## Pressure as a control on the lattice parameter c of ZnHgSe2 (P3m1)

Using PET-MAD-S 1.6 in UPET 0.3.1, we searched for the pressure giving a lattice parameter c of 34.571 Å for ZnHgSe2 (P3m1), to within 0.010 Å. Only the settings 0, 0.5, 1 and 1.5 GPa were accessible to the calculations.

At 0 GPa, the first result was 34.647 Å. So far the value had been too high. As pressure usually shortens the lattice parameters, the search continued at 0.5 GPa, where the result was 34.566 Å. It was within the tolerance, so the search stopped there. Interpolated between the runs, 34.571 Å itself corresponded to about 0.469 GPa.